We have 10 crystals that contain tungsten and want the one whose formation energy is −1.44 eV/atom, within 0.04 eV/atom. Each candidate gets its own SevenNet-0 calculation in SevenNet, one after another. Earlier calculations provide the volume per atom for all of the candidates, collected in this table:

\begin{tabular}{lr}
\hline
candidate & volume per atom (Å³) \\
\hline
TiWN2 (P-6m2) & 10.1 \\
WMoSi4 (Cmmm) & 13.7 \\
WMoN2 (Cc) & 10.4 \\
HfTiW2Si4 (Pmm2) & 15.6 \\
TaWN2 (P-3m1) & 10.5 \\
Ag3W (Fm-3m) & 17.3 \\
HfCrW2N2 (P4mm) & 11.7 \\
W2Mo3 (I4/mmm) & 16.1 \\
Ti4WN5 (Immm) & 9.7 \\
TaW2MoN4 (P3m1) & 10.6 \\
\hline
\end{tabular}

So, going by earlier results for crystals that contain tungsten, a larger volume per atom mostly means a higher formation energy, and that is how the candidate is chosen.

1. Beginning with Ag3W, we get a formation energy of 0.82 eV/atom.
2. We're above the target, so we pick TiWN2, whose volume per atom of 10.1 Å³ is smaller. That gives −0.98 eV/atom.
3. The result is too high, so a crystal with a smaller volume per atom comes next: Ti4WN5, with a volume per atom of 9.7 Å³. It gives −1.45 eV/atom.

So Ti4WN5 is our answer, at −1.45 eV/atom against a target of −1.44 eV/atom, found in three runs.